### Search over biaxial strain in its plane for a chosen ionisation energy of PtS2 (single layer)

This search determined the biaxial strain in its plane at which the ionisation energy of PtS2 (single layer) equalled 6.987 eV within 0.007 eV, using HSE06 in VASP. Structural relaxation had been carried out earlier with a different method, PBEsol. Calculations could be carried out only at 0, +1, +2 and +4 %.

The first run, at 0 %, gave 7.065 eV. At the outermost setting, the first run had returned a value above the target. The search continued on the one remaining side with +1 %, which gave 7.000 eV. The last step had gone the right way but not far enough, so the next run was made further on, at +4 %. It gave 6.865 eV. Next came +2 %, between +1 % and +4 %, whose results lay on either side of the target. It gave 6.983 eV. With this value inside the tolerance, the search was complete after four runs.

A record of all runs, kept in the order in which they were made, follows.

| strain (%) | ionisation energy (eV) |
|---|---|
| 0 | 7.065 |
| 1 | 7.000 |
| 4 | 6.865 |
| 2 | 6.983 |